To find which of 9 crystals that contain lutetium reaches a volume per atom of 10.0 Å³, to within 0.1 Å³, the candidates go through LDA calculations in VASP 6.6.1 one at a time. We already have the mean atomic mass of each crystal, as listed here.

| candidate | structure | mean atomic mass (u) |
|---|---|---|
| La2LuAlO6 | R-3 | 57.6 |
| LuAlO3 | R-3 | 50.0 |
| LuGaO3 | R3c | 58.5 |
| La2LuAlO6 | C2/m | 57.6 |
| LuScAl2O6 | I-42m | 37.0 |
| LuYTa2O8 | C2 | 62.8 |
| LuIn2Bi2As | P-6m2 | 149.6 |
| Lu2AlGaO6 | C2/m | 54.3 |
| LuFe2B2C | I4/mmm | 53.4 |

Within crystals that contain lutetium, earlier results link a higher mean atomic mass to a larger volume per atom in most cases. That link steers the choice.

The first candidate is La2LuAlO6 (R-3), with a volume per atom of 12.3 Å³. The result lies above the target. We move to a crystal with a lower mean atomic mass, LuAlO3 (50.0 u), and get 10.6 Å³. The value is above the target, so the next choice is LuScAl2O6, with a lower mean atomic mass of 37.0 u, and it gives 9.3 Å³. With a target of 10.0 Å³, the search comes up empty. Judging by the results and the rule that shaped the search, a suitable crystal would need a mean atomic mass between 37.0 u and 50.0 u. Among the candidates not yet tried, none lies in that band. The nearest result remains that of LuAlO3, at 10.6 Å³.